Target for Ga2CuAgSe4 (I-4): a strain normal to the plane of -2.72 %, within 0.30 %. I vary the biaxial strain in the (001) plane and calculate each setting with PBEsol in GPAW 26.7.0. Runs are possible at -2, -1, +1 and +2 % only, so I have to work with those points.

Run 1, at +1 %, gives -1.37 %. The last result is too high, and a crystal that is stretched in a plane usually gets thinner across it. I therefore chose +2 % as the next setting. Result: -2.73 %. This is close enough to -2.72 %, and the search ends. From interpolation between the runs, -2.72 % itself would fall at about +1.99 %.